Using PBEsol in VASP, we look for the thickness of a film with (100) faces at which MgZn3O4 (Imm2) reaches an electron affinity of 4.100 eV, allowing 0.010 eV either way. Only a fixed set of settings is available for runs, namely 3.5, 5.2, 6.9 and 8.6 Å.

The first result, at 5.2 Å, is 4.071 eV.

The value is too low, but one run does not show the direction. We try 8.6 Å next and get 4.146 eV.

Since the target falls between 5.2 Å and 8.6 Å, the next run is at 6.9 Å, in between. The result is 4.102 eV.

This is close enough to the target of 4.100 eV, which ends the search after three runs.